The task is to find a crystal with an elastic constant C44 of 115 GPa among 14 crystals of space group Pm-3m. A result within 4 GPa counts. We run r2SCAN in the unnamed code, one candidate at a time.

The table below lists the mean nearest-neighbour distance for each candidate. These values come from earlier calculations.

```
candidate  mean nearest-neighbour distance (Å)
Ti3SnC                                  2.2901
La3AlN                                  2.7606
La4Se3S                                 3.0278
BaB6                                    1.9540
La3InN                                  2.7824
Ti3CdC                                  2.2861
Ca3GeP                                  2.9063
YSc3N                                   2.5150
Ca3SiN                                  2.5902
VO                                      1.9461
Ca3GeAs                                 2.9617
Ca3GeN                                  2.5942
Sn3PbS4                                 2.9271
WO                                      2.0582
```

We can use a trend seen in crystals of space group Pm-3m. Those with a larger mean nearest-neighbour distance mostly have a lower elastic constant C44.

We begin with La4Se3S. Its calculated elastic constant C44 is 20 GPa.

To bring the value up, the next candidate has a smaller mean nearest-neighbour distance: BaB6 (1.9540 Å). The result is 115 GPa.

We have found the crystal we were looking for. The search is over.